The question addressed here is what pressure gives B2AsN (P-4m2) a mean nearest-neighbour distance of 1.7693 Å, allowing a deviation of 0.0010 Å. It is answered by calculations with r2SCAN in the unnamed code. Calculations are available only at 0, 2, 4 and 8 GPa.

A first calculation at 8 GPa gives a value of 1.7589 Å. So far the value is too low. It is known that pressure usually brings the atoms closer together. The search therefore continues with 4 GPa, and the result is 1.7700 Å. As this lies within the tolerance around the target value, 1.7693 Å, the search stops here after two runs.